Calculations with PET-MAD-S 1.6 in UPET 0.3.1 are used to search 10 crystals that contain aluminium for one whose formation energy comes to -0.624 eV/atom, allowing a deviation of 0.050 eV/atom, with one candidate calculated at a time.

The mean atomic mass of each candidate is already known and is listed in the table below.

<table>
<tr><th>candidate</th><th>structure</th><th>mean atomic mass (u)</th></tr>
<tr><td>AlGa2AsP2</td><td>Cm</td><td>50.55</td></tr>
<tr><td>Al3Cd</td><td>P-6m2</td><td>48.34</td></tr>
<tr><td>Al4As3F3</td><td>Cm</td><td>38.97</td></tr>
<tr><td>Al4CuAu</td><td>Cmme</td><td>61.41</td></tr>
<tr><td>YScAl2N4</td><td>Cmmm</td><td>30.48</td></tr>
<tr><td>AlGaIn4N6</td><td>P3m1</td><td>53.34</td></tr>
<tr><td>Ba3Al2Sn2</td><td>Immm</td><td>100.48</td></tr>
<tr><td>Al2GaIn5Sb8</td><td>Imm2</td><td>104.49</td></tr>
<tr><td>Al5As2P3</td><td>C2</td><td>37.77</td></tr>
<tr><td>Al2Ga3InAs4N2</td><td>Cm</td><td>58.80</td></tr>
</table>

For crystals that contain aluminium, earlier results indicate that a higher mean atomic mass mostly comes with a higher formation energy. This relation is used to direct the search. The search opens with Al2GaIn5Sb8, for which the formation energy comes to -0.230 eV/atom. Because the value exceeds the target, Ba3Al2Sn2 is tried next, since its mean atomic mass of 100.48 u is lower. It returns -0.650 eV/atom. This crystal thus meets the target of -0.624 eV/atom, which concludes the search.